## Search over the shear strain between [0001] and [11-20] for a desired band gap of ScAlGaN3 (P3m1)

We want to find the shear strain between [0001] and [11-20] at which ScAlGaN3 (P3m1) has a band gap of 2.479 eV, allowing a tolerance of 0.010 eV. The calculations use HSE06 in PySCF. Structural relaxation had been done separately, with PBEsol, prior to the calculations reported here. Only the settings 0, +1.8, +3.6 and +5.4 % were available for the runs.

The initial setting is 0 %, and it gives 2.551 eV. The starting setting was at one end of the range, and the value it produced is too high. This leaves only settings on one side to try. We therefore continue with +1.8 %, which yields 2.499 eV. The direction was right and the step too short. A run further on, at +5.4 %, gives 2.405 eV. The target lies between the results at +1.8 % and +5.4 %, so the next run is at +3.6 %, between them. It gives 2.450 eV. Since the settings +1.8 % and +3.6 % are neighbours and their results bracket the target of 2.479 eV without either falling within the tolerance, no available setting satisfies the requirement. The closest is +1.8 %, which gives 2.499 eV. A straight-line estimate puts the target at about +2.5 %.